Screening of crystals of space group I-42m for a target formation energy

Sought: which of 14 crystals of space group I-42m has a formation energy of −1.21 eV/atom, within 0.10 eV/atom. The formation energy is calculated with PBEsol in GPAW, one candidate at a time. The candidates and their volume per atom, taken from earlier calculations:

```
candidate	volume per atom (Å³)
KNa2PS4	24.51
Zr3HfSe8	23.30
Al3InSb4	30.26
Hf3NbS8	19.60
SrLi2GeS4	20.54
Cu3SbTe4	27.13
Zr3HfO8	10.99
In2CdGeSb4	32.50
LaSn2O6	14.26
Mg2InCuS4	21.65
Mg2AlCuSe4	23.69
Zr3HfS8	20.05
ZrHf2GeO8	10.78
Ga2CdSiAs4	23.38
```

The choice was guided by earlier results for crystals of space group I-42m: where the volume per atom is larger, the formation energy is mostly higher as well.

The first candidate is In2CdGeSb4, with a formation energy of −0.01 eV/atom.

Above target, so the next candidate has a smaller volume per atom: KNa2PS4 at 24.51 Å³, giving −0.94 eV/atom.

A straight line through the last two points meets the target at a volume per atom of about 22.19 Å³. Mg2InCuS4 is taken as nearest, at 21.65 Å³, and gives −0.96 eV/atom.

Too high. Next comes Zr3HfS8, whose volume per atom is smaller (20.05 Å³). Result: −1.42 eV/atom.

A straight line through the last two results puts the target at a volume per atom of about 20.78 Å³. Of those left, SrLi2GeS4 comes nearest (20.54 Å³) and gives −1.29 eV/atom.

This crystal is the one sought, and the search ends.